**Searching crystals that contain nitrogen for a wanted minimum direct gap**

Our aim was to find a candidate among 12 crystals that contain nitrogen with a minimum direct gap within 0.20 eV of 3.23 eV. The calculations were done one crystal at a time in GPAW with PBEsol.

Earlier calculations give us the mean nearest-neighbour distance of each candidate, listed in the following table.

```
candidate,mean nearest-neighbour distance (Å)
Sc2AlN3 (I-4m2),2.012
LuMgNO (P4/mmm),2.230
Ge2SiN4 (Imma),1.902
Si5SnN8 (Pm),1.757
YInN2 (R-3m),2.369
Ca3BiN (Pm-3m),2.627
BeSiN2 (Pca2_1),1.714
NaGeNO (Pca2_1),1.912
CaMg2N2 (P-3m1),2.210
YScAlN3 (Amm2),2.132
Si5GeN8 (Cc),1.745
Ti2N2O (Cmc2_1),1.845
```

Earlier results for crystals that contain nitrogen show that those with a larger mean nearest-neighbour distance mostly have a smaller minimum direct gap. We used this to guide which candidate to try.

For Si5GeN8, our first candidate, we get a minimum direct gap of 4.16 eV. This is too high, so next we tried a crystal with a larger mean nearest-neighbour distance: NaGeNO, whose mean nearest-neighbour distance is 1.912 Å. It gives 2.99 eV. The linear estimate from the last two results is a mean nearest-neighbour distance of about 1.878 Å. We chose Ge2SiN4, the nearest of those left at 1.902 Å, and got 2.31 eV. Against our rule of thumb, Ge2SiN4 ends up further from the target. This shows that the mean nearest-neighbour distance is not the only thing that counts, so we continued the search. To raise the result, the next crystal has a smaller mean nearest-neighbour distance: Si5SnN8, at 1.757 Å. Its calculation gives 3.12 eV. That is close enough, so this is the one.